### A search over the biaxial strain in the (001) plane for a target mean nearest-neighbour distance of Al2GaIn5N8 (Cm)

The task is to find the biaxial strain in the (001) plane that brings the mean nearest-neighbour distance of Al2GaIn5N8 (Cm) to 1.9913 Å, within 0.0010 Å. Each run is a calculation with PBEsol in VASP 6.6.1. Calculations are available only at the following settings: -3.6, -2.4, -1.2 and 0 %.

We begin at 0 %. The result is 1.9989 Å.

The current value is too high. We recall that stretching a crystal usually moves its atoms apart. This points to -2.4 % as the next setting, and the calculation gives 1.9835 Å.

The last two runs define a straight line. It meets the target at roughly -1.2 %. The closest setting available is -1.2 %, with a result of 1.9913 Å.

This is within the tolerance. No further run is needed.